Which pressure gives AlGaPN (R3m) a lattice parameter c of 17.271 Å, within 0.020 Å, is determined here by calculations with PBE in SIESTA. Runs could be performed at 0, 2.5, 5 and 10 GPa and at no other settings.

The search begins at 2.5 GPa, which gives 17.511 Å.

The value so far was too high. Since pressure usually shortens the lattice parameters, the next run moved to 5 GPa, which gave 17.422 Å.

On a straight line through the two latest results, the target falls at about 9.2 GPa, and the run at 10 GPa, the nearest available setting, gives 17.263 Å.

That result is within the tolerance, and no further runs were needed.

For reference, the following table gathers every run described above in the sequence in which it was made.

\begin{tabular}{lr}
\hline
pressure (GPa) & c (Å) \\
\hline
2.5 & 17.511 \\
5 & 17.422 \\
10 & 17.263 \\
\hline
\end{tabular}